**Shortest interatomic distance of Cu2O (Pn-3m) as a function of pressure**

Using the unnamed code with PBE, we search for the pressure that brings the shortest interatomic distance of Cu2O (Pn-3m) to 1.860 Å within 0.001 Å. The accessible settings are restricted to -2, -1, 0, 0.3, 0.7, 1.5, 3, 5, 7.5 and 10 GPa.

The first run, at 0 GPa, gives 1.862 Å. The current value is too high, and pressure usually brings the atoms closer together. The search therefore moves to 3 GPa, with 1.846 Å. The last two results, joined by a straight line, meet the target near 0.38 GPa. At 0.3 GPa, the closest available setting, the value is 1.860 Å. This satisfies the tolerance, and the search is complete after three runs.